To find the strain along [111] under uniaxial stress at which Mg2Si (antifluorite) has a volume per atom of 21.390 Å³ (within 0.030 Å³), I ran rSCAN calculations in VASP. Calculations can only be done at -2.4, -1.2, 0, +1.2 and +2.4 %.

At 0 %, the first calculation gives 21.050 Å³. So far the value is too low. The next setting follows from the fact that stretching a crystal usually gives it more volume, which points to +2.4 %. Its result is 21.394 Å³. The value is acceptably close to 21.390 Å³, so no further runs are needed.